## Finding the strain along [111] under uniaxial stress that gives LaAs (rock salt) a chosen volume per atom

The task is to find the strain along [111] under uniaxial stress at which LaAs (rock salt) has a volume per atom of 28.462 Å³, give or take 0.008 Å³. We use PBEsol in VASP and try one setting after another. Only -0.5, 0, +0.5 and +1 % are available as settings for the runs, and any answer must be chosen from among them.

A first run at 0 % gives us 28.515 Å³. Because the current value is too high, we need to push it the other way. Here a basic physical fact helps: stretching a crystal usually gives it more volume. Following it, we choose −0.5 % and obtain 28.465 Å³. The result lies within the tolerance, which means the search is finished. Reaching 28.462 Å³ took two runs.